### RbPbI2Br (P4/mmm): finding the pressure that gives the wanted minimum direct gap

Using PBEsol in the unnamed plane-wave code, I searched for the pressure at which RbPbI2Br (P4/mmm) has a minimum direct gap of 0.52 eV, to within 0.03 eV. The available runs cover 0, 1, 2, 3 and 4 GPa and nothing in between.

I start at 3 GPa and get 0.66 eV. Since the result is too high and one point gives no direction, I add a run at 2 GPa. It gives 0.82 eV. A straight line through the last two runs reaches the target at about 3.9 GPa. The nearest setting available is 4 GPa, which gives 0.52 eV. This lies close enough to the target of 0.52 eV, and I stopped after three runs.

I list the runs below in the same order as I carried them out.

```
pressure (GPa)  minimum direct gap (eV)
3                                  0.66
2                                  0.82
4                                  0.52
```